Target: a Fermi velocity of 2.243 ×10⁵ m/s, within 0.100 ×10⁵ m/s, among 16 crystals of space group Amm2. Candidates are computed one by one using LDA in VASP.

The known mean atomic mass of each candidate:

| candidate | mean atomic mass (u) |
|---|---|
| CuPt | 129 |
| ZrTiGe2 | 71 |
| ZrSiGe2 | 66 |
| HfWB2 | 96 |
| LaHfPt2 | 177 |
| SrHfPt2 | 164 |
| FeNiB2 | 34 |
| CaHfSi2 | 69 |
| NiCuBC | 36 |
| CuAu | 130 |
| FePdB2 | 46 |
| FeCuBC | 36 |
| FeCoB2 | 34 |
| CuRuBC | 47 |
| FePtB2 | 68 |
| HfTiGe2 | 93 |

Earlier results show that, for crystals of space group Amm2, the Fermi velocity is mostly higher when the mean atomic mass is higher. This guides which candidate comes next. For FePtB2, the first candidate, the result is 2.440 ×10⁵ m/s. Too high. Next is ZrSiGe2, with the lower mean atomic mass of 66 u, giving 4.533 ×10⁵ m/s. The result for ZrSiGe2 moved away from the target, against the rule of thumb, so the mean atomic mass is not all that counts. The search continues. Since the value is too high, we pick FeNiB2 with its lower mean atomic mass (34 u) and obtain 2.290 ×10⁵ m/s. The target, 2.243 ×10⁵ m/s, is met within tolerance, so the search ends with this crystal after three runs.